Finding a crystal with a chosen minimum direct gap among crystals of space group R3m

Our search covers 11 crystals of space group R3m. The target is a minimum direct gap of 2.2 eV with a tolerance of 0.1 eV. Each step is one calculation with PBEsol in SIESTA. These results rest on structures relaxed with PBE, which is another method than the one used here.

Each candidate comes with a known mean atomic mass, as listed here.

```
candidate   mean atomic mass (u)
Sc2Zn2CdO6                  39.0
Zn2In2CdO6                  51.7
ScGaN2                      35.7
Sc3GaInN5                   38.9
Zn2Ga2CdO6                  43.5
Si6GeC7                     23.2
AlB4N5                      14.0
Al3Ga2As5                   59.5
Zn2Al2CdO6                  35.7
Si6SnC7                     26.5
Ga5As4P                     67.9
```

Earlier results for crystals of space group R3m show that those with a higher mean atomic mass mostly have a smaller minimum direct gap. We use this to guide the choice. The search opens with Sc3GaInN5, whose minimum direct gap turns out to be 1.7 eV. Too low. To bring the value up, we move to a lower mean atomic mass. The next candidate is ScGaN2 with 35.7 u, and it gives 2.2 eV. We are now within the tolerance, so this is the crystal the search was meant to find.